The question is which of 12 crystals that contain aluminium has a density of 4.009 g/cm³, to within 0.100 g/cm³. Candidates are calculated one after the other with PBEsol in the unnamed plane-wave code. The candidates and their known mean atomic masses are listed below.

```
candidate	structure	mean atomic mass (u)
Al4Cu3	C2/m	42.65
LaAl2RuO6	R32	38.99
ScAl2GaN4	Pm	28.08
Al4GaAs4P	R3m	50.83
Al3Ga2InSb6	P3m1	88.81
SrAl2Si2	P-3m1	39.55
Ti2AlAg	P3m1	57.65
MnAl2B6	R-3m	19.31
Al2Pt	I4/mmm	83.01
Al2O3	R-3	20.39
LiAlGe	I4_1md	35.52
AlSb	Pmmn	74.37
```

Earlier results for crystals that contain aluminium show that a higher mean atomic mass mostly goes with a higher density. This trend guides the choice of candidates. The search starts with LaAl2RuO6, which gives 6.232 g/cm³. The value exceeds the target, so the search moves to a lower mean atomic mass. The next candidate, Al2O3, has 20.39 u. It yields 3.764 g/cm³. The result is below the target. Moving to a higher mean atomic mass leads to ScAl2GaN4, whose mean atomic mass is 28.08 u. The calculation gives 4.028 g/cm³. This crystal is therefore the one sought, and the search ends.